Goal: find the biaxial strain in the (10-10) plane that gives ZnCO3 (R-3c) a strain normal to the plane of 2.4 %, to within 0.2 %. Each run is a PBE calculation in GPAW. Calculations exist for -3, -1.5, +1.5 and +3 % and for no other settings.

At +3 %, the first run gives -2.1 %. Because a crystal that is stretched in a plane usually gets thinner across it, a result that is too low calls for a move toward -1.5 %. That run gives 1.2 %.

From the last two runs, a straight line hits the target at roughly -3.1 %. At -3 %, the closest setting, the result is 2.4 %. That matches 2.4 % within the tolerance, and the search is done.